The search seeks, among 11 crystals of four elements, one with a maximum zone-centre phonon frequency without LO shift of 163 cm⁻¹ to within 20 cm⁻¹, calculating each candidate in turn with SevenNet-l3i5 in SevenNet. Earlier calculations give the following volumes per atom for the candidates.

| candidate | structure | volume per atom (Å³) |
|---|---|---|
| Hf2V2SiGe | P4mm | 16.346 |
| GaBiTeO6 | P312 | 13.274 |
| ZnCu2PbO4 | P-3m1 | 14.706 |
| TiTaSi3Ge | C2 | 14.880 |
| MgBeSi2As4 | I-4 | 21.645 |
| CsRbClF | P4mm | 35.612 |
| CsLaIrO4 | I4mm | 15.489 |
| GaInCd2O5 | P6_3/mmc | 14.132 |
| Sr2AlBiO6 | P4/mmm | 13.466 |
| Sr2ScTaO6 | Pmm2 | 13.705 |
| Cd2FeAgTe4 | Cm | 33.679 |

In earlier results for crystals of four elements, those with a larger volume per atom mostly showed a lower maximum zone-centre phonon frequency without LO shift. Candidates are chosen with this in mind.

Calculation begins with GaInCd2O5, whose maximum zone-centre phonon frequency without LO shift is 545 cm⁻¹. To lower the result, CsRbClF, with a larger volume per atom of 35.612 Å³, is calculated next: 161 cm⁻¹. This crystal meets the criterion, and the search concludes after two runs.